Using PBEsol in VASP 6.6.1, I searched for the biaxial strain in the (010) plane at which SnPbO3 (Amm2) has a minimum direct gap of 2.2 eV, within 0.1 eV. My runs can be set up at 0, +0.75, +1.5 and +2.25 % and nowhere else.

My first run was at +1.5 %, and the result is 1.8 eV.
That is too low, and one run does not show which way to go, so I made a second run at +0.75 %. It gives 2.0 eV.
Drawing a straight line through the last two points puts the target at about 0.00 %. At 0 %, the closest available setting, the result is 2.2 eV.
With this result the search is finished, after three runs in total.